### Screening crystals of space group P-4m2 for a chosen band gap

Among 12 crystals of space group P-4m2, we look for a band gap of 1.11 eV within 0.10 eV. Candidates are run one after another, with WC in SIESTA 5.4.2. All crystal structures had been relaxed with PBEsol before these calculations. Each candidate's mean atomic mass is given here:

| candidate | mean atomic mass (u) |
|---|---|
| Al2AsP | 39.96 |
| ZrHf3O8 | 62.89 |
| NbAlO4 | 30.65 |
| MgNb6In | 87.07 |
| YTaO4 | 55.64 |
| AlIn5As6 | 87.55 |
| GaInP2 | 61.62 |
| AlBN2 | 16.45 |
| ZnFeTe2 | 94.11 |
| Al3Ga3Cd2 | 64.37 |
| TaAlO4 | 45.32 |
| GaAlP2 | 39.66 |

Earlier results show a trend for crystals of space group P-4m2. A higher mean atomic mass usually comes with a smaller band gap. We choose candidates with this in mind.

The first candidate is AlBN2. Its band gap comes out as 2.49 eV.

Since the result is too high, the next candidate has a higher mean atomic mass: Al2AsP, at 39.96 u, giving 1.09 eV.

That matches 1.11 eV. The search ends after two runs.